## A search among crystals of space group P6_3/mmc for a given density

The search covers 12 crystals of space group P6_3/mmc. The goal is a density of 9.815 g/cm³, within 0.200 g/cm³. Each candidate is calculated in turn with r2SCAN in the unnamed code. The mean atomic mass of each candidate is already known:

```
candidate  mean atomic mass (u)
ScAgO2                    46.21
VP                        40.96
BaTaS3                    82.89
CsCoCl3                   59.64
KHgAs                    104.87
Ni                        58.69
AlN                       20.49
LiYTa                     92.27
TaMoN2                    76.23
Nb3Al3C5                  38.16
YGaAu                    118.53
TaGe                     126.79
```

In crystals of space group P6_3/mmc, mean atomic mass and density mostly rise together, according to earlier results. So a higher mean atomic mass points to a higher density. This guides the choice.

CsCoCl3 goes first and gives 3.620 g/cm³. Since this falls short of the target, the search moves to a higher mean atomic mass. TaGe has 126.79 u and gives 9.681 g/cm³. This crystal is the one sought. No further candidates need checking.